A screen of crystals that contain oxygen by band gap

Which of 13 crystals that contain oxygen reaches a band gap of 5.08 eV, to within 0.20 eV? Candidates are calculated in turn with PBE0 in VASP 6.6.1. Before these calculations, the geometries were relaxed with PBE. Known values of mean atomic mass for the candidates are as follows.

```json
[
  {"candidate": "Mg2ZnCdO4 (R3m)", "mean atomic mass (u)": 36.30},
  {"candidate": "BaSrTiSnO6 (Pmmm)", "mean atomic mass (u)": 48.75},
  {"candidate": "HfSiO4 (C2)", "mean atomic mass (u)": 45.10},
  {"candidate": "Si3GeO8 (P-4)", "mean atomic mass (u)": 23.74},
  {"candidate": "Na2AlInSi4O12 (C2)", "mean atomic mass (u)": 24.61},
  {"candidate": "Mg2TaAlO6 (P4/mmm)", "mean atomic mass (u)": 35.25},
  {"candidate": "ZrHfTi2O8 (Pm)", "mean atomic mass (u)": 41.12},
  {"candidate": "NaAlSi2O6 (C2/c)", "mean atomic mass (u)": 20.21},
  {"candidate": "La2O3 (P-3m1)", "mean atomic mass (u)": 65.16},
  {"candidate": "ScBO3 (R-3c)", "mean atomic mass (u)": 20.75},
  {"candidate": "Si3GeO8 (C2)", "mean atomic mass (u)": 23.74},
  {"candidate": "BaZrSnPbO6 (F-43m)", "mean atomic mass (u)": 65.05},
  {"candidate": "ScFeBi2O6 (R3)", "mean atomic mass (u)": 61.48}
]
```

The choice is guided by earlier results for crystals that contain oxygen: in these, a higher mean atomic mass mostly comes with a smaller band gap.

The first candidate is ScBO3, with a band gap of 6.97 eV. The value is too high, which points to a higher mean atomic mass. The next candidate, ZrHfTi2O8 at 41.12 u, gives 5.18 eV. ZrHfTi2O8 meets the target with 5.18 eV, after two runs.